A search of crystals of space group C2/m for a chosen minimum direct gap

Calculations with revTPSS in VASP 6.6.1 are used, one candidate at a time, to find which of 10 crystals of space group C2/m reaches a minimum direct gap of 1.85 eV, allowing 0.08 eV. Before these calculations, each structure was relaxed with r2SCAN. For each candidate, the table gives the mean atomic mass, which is known in advance.

```
candidate	mean atomic mass (u)
Ga2O3	37.49
Mg3SnPb2Se6	89.99
TaNbO5	50.55
Hg2Pb3S5	118.31
Pb6SeS5	123.54
ZrPtSn2Se8	96.29
Al2O3	20.39
In2O3	55.53
CrPb2O5	68.30
Pb5SeS4	124.32
```

For crystals of space group C2/m, earlier calculations indicate that where the mean atomic mass is higher, the minimum direct gap is mostly smaller. This trend steers the search.

The first candidate is Ga2O3, with a calculated minimum direct gap of 2.42 eV.

Since the result lies above the target, the next candidate should have a higher mean atomic mass. The crystal TaNbO5, with 50.55 u, gives 1.89 eV.

This meets the target of 1.85 eV within the tolerance, so this crystal is the match, after two runs.